Using PBE0 in the unnamed plane-wave code, we look for the thickness of a film with (110) faces at which the ionisation energy of InAs (zinc blende) equals 5.565 eV to within 0.010 eV. Before these calculations, the structures were relaxed with a different method, PBE. We can run the calculation at 4.4, 8.8, 13.1 and 17.5 Å, and at no other setting.

The search begins at 17.5 Å, with a result of 5.540 eV.
Because the first run already sat at the end of the range and came out too low, every remaining setting lies on one side of it. We therefore continued with 8.8 Å and obtained 5.626 eV.
With the target between the values at 8.8 Å and 17.5 Å, we choose 13.1 Å next and obtain 5.564 eV.
The result lies within the tolerance, which completes the search after three runs.